Using PBEsol in VASP 6.6.1, we calculate the transverse speed of sound of 12 crystals that contain magnesium one after the other until one of them comes within 0.2 km/s of 3.7 km/s. The table below gives the volume per atom for each candidate, taken from earlier calculations.

```
candidate    structure  volume per atom (Å³)
CaMg3O4          Pm-3m                  10.6
SrMg2InGe         I4mm                  25.0
Mg4TiN4          P-43m                  12.3
CaMg2CdTe4          Cm                  35.9
MgHg2SeS2        I-4m2                  25.5
MgSiO3             R-3                   8.8
Mg3Zn3TeSe5       P31m                  25.2
Mg3ZnSe4         Pm-3m                  19.8
Mg2AsI             R3m                  31.2
Mg3PtTe2Se2       Pmmm                  22.3
MgPbS2          P4/mmm                  22.2
MgCdSe2           R-3m                  21.4
```

In crystals that contain magnesium, as earlier results show, the transverse speed of sound mostly decreases as the volume per atom becomes larger. This served as our guide in the search. For MgHg2SeS2, the first candidate, the calculated transverse speed of sound is 1.6 km/s. To bring the value up, we take Mg4TiN4, which has a smaller volume per atom (12.3 Å³). This gives 5.1 km/s. A straight-line estimate through the latest two results gives a volume per atom of about 17.6 Å³. Of the candidates not yet calculated, Mg3ZnSe4 lies nearest, at 19.8 Å³, and yields 3.0 km/s. It is worth recording how this search ended. The runs completed so far, read alongside the search rule, indicate that the crystal we are looking for should have a volume per atom between 12.3 Å³ and 19.8 Å³. None of the remaining candidates lies in that window, so the search closes without a result. Of the crystals computed, Mg3ZnSe4 came closest, with 3.0 km/s.